### Finding the pressure that gives CsK2Sb (Heusler) the wanted lattice parameter a

So here's the problem: for CsK2Sb (Heusler), what pressure gives a lattice parameter a of 7.89 Å, to within 0.03 Å? We'll work it out with PBEsol calculations in ABINIT. Runs exist for 0, 1.5, 3, 4.5 and 6 GPa. Those are the only settings we can pick from.

Our first setting is 0 GPa, and it gives 8.54 Å. The value so far is too high. We know that pressure usually shortens the lattice parameters, so the next setting should lie on the side that corrects this. That points to 1.5 GPa, which gives 8.29 Å. A straight line through the last two results hits the target at roughly 3.9 GPa. The nearest setting to that is 4.5 GPa, which gives 7.98 Å. If we draw a straight line through the last two runs, it reaches the target at about 5.4 GPa. The nearest setting we can use is 6 GPa, and that gives 7.87 Å. So the result falls within the tolerance, and the search is finished after four runs.